### Which strain along [010] under uniaxial stress brings the volume per atom of AlGaIn2SbAs3 (Pmm2) to a set value?

You vary the strain along [010] under uniaxial stress for AlGaIn2SbAs3 (Pmm2) until its volume per atom comes to 28.25 Å³ within 0.03 Å³. The calculations run in VASP 6.6.1 with PW91. You can run the calculation only at -2, -1, 0, +1 and +2 %.

At 0 %, the first calculation yields 28.01 Å³.

So far the result is too low. We know that stretching a crystal usually gives it more volume. This tells us which side to search, and the next run uses +1 %, which gives 28.13 Å³.

A straight line through the two latest points meets the target at roughly +2.0 %. At +2 %, the nearest setting, the result is 28.26 Å³.

This lies within the tolerance, so the search stops.